The aim here is to find the biaxial strain in the (001) plane for which NiS (rock salt) has an in-plane stress of -3.503 GPa, within 0.500 GPa, using CHGNet 0.3.0 calculations in the chgnet package. Runs are limited to -1, -0.5, +0.5 and +1 %, and no intermediate settings are available.

We begin at -1 %, which gives -5.872 GPa.

So far the value is too low. It is known that more stretching needs more tensile stress. The search therefore moves to +0.5 %, which gives 2.949 GPa.

Drawing a straight line through the two most recent points gives about -0.60 % for the target. The closest setting we can use is -0.5 %, and it yields -3.756 GPa.

This lies within the tolerance, and the search is complete after three runs in total.